A change in volume per atom of -2.562 %, within 0.200 %, was sought for MoC (WC type) by varying the pressure. All runs were performed with PBEsol in the unnamed plane-wave code. Calculations can be performed only at the following settings: 5, 10, 15 and 20 GPa.

The calculation at 15 GPa, the first of the series, gave -3.667 %.

As the value was too low and the direction of change was not yet known, a second run was made at 20 GPa. It gave -4.747 %.

According to a straight line through the two latest results, the target lies at about 9.9 GPa. At 10 GPa, the nearest possible setting, -2.521 % was obtained.

This result is within the tolerance, so the search was concluded.

The table below gives every run in the sequence in which it was carried out.

<table>
<tr><th>pressure (GPa)</th><th>change in volume (%)</th></tr>
<tr><td>15</td><td>-3.667</td></tr>
<tr><td>20</td><td>-4.747</td></tr>
<tr><td>10</td><td>-2.521</td></tr>
</table>